**Which of the films with (11-20) faces has the wanted surface energy?**

We looked for a crystal among 15 films with (11-20) faces whose surface energy is 1.44 J/m², with a tolerance of 0.06 J/m². Each candidate was calculated in turn with EAM in LAMMPS. From earlier calculations we already know the mean nearest-neighbour distance for every candidate. These values are shown here:

| candidate | crystal structure | film | mean nearest-neighbour distance (Å) |
|---|---|---|---|
| Cu3Au(11-20) | R-3m | 6.7 Å | 2.520 |
| Ti2TaW3(11-20) | P3m1 | 4.5 Å | 2.752 |
| FeCoPt(11-20) | P3m1 | 5.3 Å | 2.494 |
| Al4Ag3(11-20) | R3m | 7.3 Å | 2.781 |
| Al3Ni2(11-20) | P-3m1 | 8.0 Å | 2.420 |
| Al7Ni(11-20) | P-6m2 | 5.7 Å | 2.651 |
| FeNi(11-20) | WC type | 8.6 Å | 2.435 |
| CoNiCu(11-20) | P3m1 | 3.8 Å | 2.459 |
| AlNiCu(11-20) | P3m1 | 6.7 Å | 2.521 |
| Ni2Pd(11-20) | P-3m1 | 6.5 Å | 2.490 |
| Cu4Ag3Pt(11-20) | R3m | 5.4 Å | 2.569 |
| CoCuPt(11-20) | P3m1 | 4.0 Å | 2.505 |
| Ag3Pd(11-20) | P-6m2 | 8.4 Å | 2.743 |
| AlCu(11-20) | R-3m | 4.1 Å | 2.566 |
| Ag(11-20) | P6_3/mmc | 8.6 Å | 2.811 |

Previous results for films with (11-20) faces suggest that the mean nearest-neighbour distance and the surface energy tend to move in opposite directions: a larger mean nearest-neighbour distance mostly means a lower surface energy. We let this guide our choice. The first candidate is AlNiCu(11-20), and its surface energy comes out as 1.53 J/m². The result is too high. AlCu(11-20), with a mean nearest-neighbour distance of 2.566 Å, is a candidate with a larger mean nearest-neighbour distance, and it gives 1.47 J/m². That is close enough, so this is the one.